Calculations with LAK in VASP 6.6.1 are carried out at several settings of thickness of a film with (110) faces in order to determine where the band gap of BAs (zinc blende) reaches 0.72 eV, within 0.01 eV. The atomic positions and cell parameters were fixed at the result of a preceding relaxation with PBEsol. The set of admissible settings is restricted to 6.8, 10.1, 13.5 and 16.9 Å.

Starting at 13.5 Å, the value obtained is 0.75 eV.

As the value is too high and its dependence on the setting is not yet known, the next run is made at 16.9 Å, with the result 0.72 eV. This value agrees with the target of 0.72 eV within the tolerance, so no further run is required.